Calculations with LDA in VASP 6.6.1 determine the biaxial strain in the (110) plane at which the density of InSb (zinc blende) comes to 5.95 g/cm³, within 0.01 g/cm³. The available settings are limited to -1.6, -0.8, 0, +0.8 and +1.6 %.

A first calculation at 0 % yields 5.83 g/cm³. It is known that stretching a crystal usually lowers its density. The value so far being too low, -1.6 % was chosen next and gave 5.95 g/cm³. This is within the tolerance. The search ends after two runs.